## Finding the biaxial strain in the (0001) plane that gives MoSe2 (P6_3/mmc) a chosen density

We want to know the biaxial strain in the (0001) plane at which MoSe2 (P6_3/mmc) has a density of 7.61 g/cm³, to within 0.01 g/cm³. The runs below were done with PET-OMAD-S+D3(BJ) in UPET. Results can be looked up for the settings -2.25, -1.5, -0.75 and 0 %, but not for any intermediate setting.

The first run, at -2.25 %, gives 7.78 g/cm³. We know that stretching a crystal usually lowers its density. With the value too high, the next run uses -0.75 % and gives 7.61 g/cm³. This meets the target within the tolerance. In total the search took two runs.